## Setting the density of HfSi4GeN8 (I-4) by varying the biaxial strain in the (001) plane

The density of HfSi4GeN8 (I-4) depends on the biaxial strain in the (001) plane. Runs with GFN1-xTB in tblite 0.8.0 are used to find where it comes to 5.12 g/cm³, within 0.01 g/cm³. Runs can only be done at -4.5, -3, -1.5 and 0 %. Nothing in between is available.

Starting at -4.5 %, the calculation returns 5.16 g/cm³. We know that stretching a crystal usually lowers its density. With the value so far too high, the next setting to try is -3 %. It gives 5.10 g/cm³. The target lies between the results for -4.5 % and -3 %, two neighbouring settings, but neither result is within the tolerance. The closest is -3 %, with 5.10 g/cm³. A straight line between the two results reaches 5.12 g/cm³ at about -3.5 %.